At which share of Te replaced by Se does the volume per atom of ZnTe (zinc blende) reach 23.645 Å³, within 0.300 Å³? This was determined by SevenNet-0 calculations in SevenNet 0.13.0. Only the following settings can be computed: 0, 25, 50, 75 and 100 %.

At 50 %, the initial calculation yields 26.550 Å³. A second run at 0 % is needed to find the direction, since the value so far is too high. It returns 29.566 Å³.

A straight line through the last two runs reaches the target at about 98 %. The nearest available setting, 100 %, gives 23.648 Å³. This result is close enough to the target, within the stated tolerance, and the search ends at this point.